At which pressure does the lattice parameter c of AlB3N4 (Imm2) reach 4.702 Å, within 0.001 Å? Calculations with PBE+D3(BJ) in Quantum ESPRESSO answer this. We are restricted to runs at 0, 1.5, 3, 4.5 and 6 GPa.

Starting at 6 GPa, we obtain 4.695 Å.
The value so far is too low. Since pressure usually shortens the lattice parameters, the next setting to try is 4.5 GPa, which gives 4.699 Å.
From a straight line through the two latest points, the target should be near 3.4 GPa. At 3 GPa, the nearest possible setting, we get 4.702 Å.
That result is close enough to 4.702 Å, and the search stops after three runs.

The runs described so far are summarised in the following table, in the order they were made.

\begin{tabular}{lr}
\hline
pressure (GPa) & c (Å) \\
\hline
6 & 4.695 \\
4.5 & 4.699 \\
3 & 4.702 \\
\hline
\end{tabular}